Find the share of In replaced by Sb that brings the mean nearest-neighbour distance of In2Te3 (C2/m) to 2.98 Å within 0.01 Å. Calculations use LDA in SIESTA. The available settings are 0, 50, 75 and 100 %. Runs cannot be performed anywhere else.

A first calculation at 0 % yields 2.93 Å.

Since the first run was already at an end of the range and came out too low, all remaining settings lie on one side. 75 % is next and gives 3.00 Å.

A straight line through the two latest results meets the target near 54 %, so the next run is at 50 %: 2.98 Å.

This is within the tolerance of the target, so the search ends here.

For reference, all of the runs are set out below in the order in which they were made.

<table>
<tr><th>share replaced (%)</th><th>mean nearest-neighbour distance (Å)</th></tr>
<tr><td>0</td><td>2.93</td></tr>
<tr><td>75</td><td>3.00</td></tr>
<tr><td>50</td><td>2.98</td></tr>
</table>